Which of 10 films that contain antimony has an ionisation energy of 3.57 eV, within 0.10 eV? The ionisation energy is calculated with r2SCAN+D3(BJ) in the unnamed plane-wave code, one candidate at a time. For each candidate, the mean nearest-neighbour distance is known from earlier calculations. The table shows these values.

| candidate | crystal structure | film | mean nearest-neighbour distance (Å) |
|---|---|---|---|
| Li9Bi2Sb(001) | Immm | 14.0 Å | 2.75 |
| Hf2InPt2Sb(110) | I-42d | 4.5 Å | 2.62 |
| LiSbO3(11-20) | R-3 | 10.4 Å | 1.95 |
| Ga3Sb2P(010) | Imm2 | 18.7 Å | 2.45 |
| GaHgSbTe(11-20) | R3m | 11.1 Å | 2.66 |
| In6SbAs2P3(10-10) | P31m | 6.5 Å | 2.57 |
| LaSbO4(001) | Pbcn | 7.7 Å | 2.00 |
| Al2SbP(11-20) | R3m | 10.3 Å | 2.42 |
| Si6Sb2N4O3(010) | – | 8 Å, Sb at the surface | 1.75 |
| SrCaSbI(110) | P4/mmm | 16.5 Å | 3.18 |

For films that contain antimony, mean nearest-neighbour distance and ionisation energy mostly move in opposite directions in earlier results. A larger mean nearest-neighbour distance thus points to a lower ionisation energy. This rule is limited to films that contain antimony. The first candidate is LaSbO4(001). Its ionisation energy comes out at 6.51 eV. The result is above the target, so we pick a crystal with a larger mean nearest-neighbour distance. This is SrCaSbI(110), with 3.18 Å. It yields 3.55 eV. Its result lies within the tolerance of the target value, 3.57 eV. This crystal is the one sought.